At which biaxial strain in the (001) plane does the in-plane stress of Al5Co3 (Pm) reach -3.4 GPa, within 0.6 GPa? Calculations with PBEsol in VASP are used to answer this question. Calculations are available only at the following settings: -2, -1, +1 and +2 %.

Starting at +2 % gives a value of 5.6 GPa. It is well established that more stretching needs more tensile stress. As the current result was too high, the setting -1 % was the sensible next choice, and it returned -3.3 GPa. This meets the target within the tolerance, and two runs were needed in all.